Selection from films with (001) faces that contain oxygen by electron affinity

Among 16 films with (001) faces that contain oxygen, one with an electron affinity of 4.8 eV to within 0.2 eV was sought. Candidates were calculated one at a time with PBEsol in Quantum ESPRESSO.

For reference, the table below lists the band gap of all candidates, taken from earlier calculations.

| candidate | crystal structure | film | band gap (eV) |
|---|---|---|---|
| ZnSiO3(001) | C2/m | 5.5 Å | 2.5 |
| Hf3SnO8(001) | Immm | 6.8 Å | 3.2 |
| NaClO4(001) | Cmcm | 10.7 Å | 5.6 |
| Sc2SnO5(001) | Cmcm | 15.7 Å | 3.4 |
| TeO2(001) | – | 9 Å, Te at the surface | 2.4 |
| Si3GeO8(001) | Immm | 9.1 Å | 2.2 |
| NaLiV2O6(001) | C2/c | 10.7 Å | 3.1 |
| MgHf2O5(001) | Cmcm | 10.4 Å | 3.6 |
| BeO(001) | P4_2/mnm | 5.4 Å | 5.4 |
| Sr2TiO4(001) | I4/mmm | 18.8 Å | 2.0 |
| CdSnO3(001) | C2/m | 7.0 Å | 1.4 |
| Ti2GeO6(001) | C2 | 11.9 Å | 3.5 |
| Al4GeO8(001) | C2/m | 22.7 Å | 2.1 |
| GeSnO4(001) | P2_1/c | 9.8 Å | 0.9 |
| MgGeO3(001) | Pnma | 7.4 Å | 1.9 |
| KClO4(001) | Pnma | 3.6 Å | 5.6 |

Since, for films with (001) faces that contain oxygen, a larger band gap has mostly been found together with a smaller electron affinity, this trend served as a guide for the choice.

For Ti2GeO6(001), the first candidate, the result is 3.6 eV. Below target. Next is TeO2(001), chosen for its smaller band gap (2.4 eV), with the result 2.9 eV. With TeO2(001), the result departs from the target instead of approaching it, so the band gap cannot be the only factor. Since the value is below the target, the next choice is GeSnO4(001), whose band gap is smaller at 0.9 eV. The result is 6.7 eV. From a straight line through the two most recent results, the target corresponds to a band gap of roughly 1.7 eV. The nearest remaining candidate, MgGeO3(001) (1.9 eV), gives 4.9 eV. The search thus ends with this crystal, which meets the target within the tolerance.